# Si3Ge2SnC2 (Pm): adjusting biaxial strain in the (010) plane to reach a required in-plane stress

The task is to find the biaxial strain in the (010) plane at which Si3Ge2SnC2 (Pm) has an in-plane stress of -2.341 GPa, to within 0.300 GPa. Calculations with SevenNet-0, run in SevenNet, are used for this. Calculations are available only at the following settings: -1.6, -0.8, +0.8 and +1.6 %.

We begin at +1.6 %, which yields 2.648 GPa. The value so far is too high. Since more stretching needs more tensile stress, the next setting is -0.8 %, which gives -1.409 GPa. The last two results, joined by a straight line, meet the target at about -1.35 %. At -1.6 %, the available setting closest to this, the result is -2.855 GPa. The search ends without a match. Between the neighbouring settings -1.6 % and -0.8 % the result passes the target of -2.341 GPa, yet both results lie outside the tolerance. -1.6 % comes closest, at -2.855 GPa. Linear interpolation puts the target at about -1.32 %.